Which of 10 films with (010) faces that contain sulfur has an ionisation energy of 6.241 eV, within 0.050 eV? To find out, I calculated the ionisation energy with LDA in CP2K 2026.2 for one candidate after another. I took the crystal structures as relaxed with PBEsol and did not relax them again.

From earlier calculations I already have the band gap of every candidate. They are listed here:

```
candidate,crystal structure,film,band gap (eV)
Pb5Te2Se2S(010),R3m,8.8 Å,0.93
Ge3TeSeS(010),Cm,4.0 Å,0.99
Ga10Hg5Se6S4(010),–,"9 Å, S at the surface",0.83
Zn4SeS3(010),Cm,3.8 Å,3.09
GaCuSeS(010),Cc,11.5 Å,0.99
Ge5Te4S(010),Cm,8.2 Å,0.65
NaBS2(010),P2_1/c,8.2 Å,2.04
Ge5Te2Se2S(010),Cm,8.0 Å,0.71
Ga2S3(010),Cc,12.8 Å,1.47
CaZrS3(010),Pnma,5.5 Å,1.63
```

The choice of candidates follows earlier results for films with (010) faces that contain sulfur: there, those whose band gap is larger mostly have an ionisation energy that is higher as well.

1. I started with Ga10Hg5Se6S4(010), whose ionisation energy came out as 5.181 eV.
2. Since the result was too low, the next candidate needed a larger band gap. I chose NaBS2(010), with 2.04 eV, and got 5.112 eV.
3. Here NaBS2(010) went the wrong way, contrary to the rule of thumb. Clearly more than the band gap matters, and I went on from there. To bring the value up, I turned to a crystal with a larger band gap. That was Zn4SeS3(010), at 3.09 eV, which gave 6.261 eV.

This crystal is the one I was looking for, so the search ends here.